Goal: find the biaxial strain in the (001) plane that brings the band gap of K2PtBr6 (P4/mnc) to 1.324 eV, give or take 0.007 eV. Method: PBEsol, code: CP2K 2026.2. Only 0, +0.75, +1.5 and +2.25 % are available as settings for a run.

The first run, at +1.5 %, gives 1.228 eV. Below target. To learn which way the value moves, we run at +2.25 % as well and obtain 1.180 eV. Drawing a straight line through the last two points puts the target near 0.00 %. So we go to 0 %, which gives 1.320 eV. That is within the tolerance, so the search ends here.